# Mean nearest-neighbour distance of Al2Ga3InP3N3 (P31m) as a function of biaxial strain in the (11-20) plane

For Al2Ga3InP3N3 (P31m), the biaxial strain in the (11-20) plane is varied until the mean nearest-neighbour distance reaches 2.0694 Å, within 0.0008 Å. Each value comes from LDA in SIESTA. Only the settings -1.5, 0, +1.5 and +3 % are available for runs.

The first run, at +1.5 %, gives 2.0716 Å. Stretching a crystal usually moves its atoms apart. With the value so far too high, the search continues at -1.5 %, which yields 2.0518 Å. The target is bracketed by -1.5 % and +1.5 %. Running at 0 % yields 2.0675 Å. The search ends without a match. The target of 2.0694 Å falls between the results of the neighbouring settings 0 % and +1.5 %, and both miss it by more than the tolerance. 0 % comes closest, at 2.0675 Å. Linear interpolation puts the target near +0.7 %.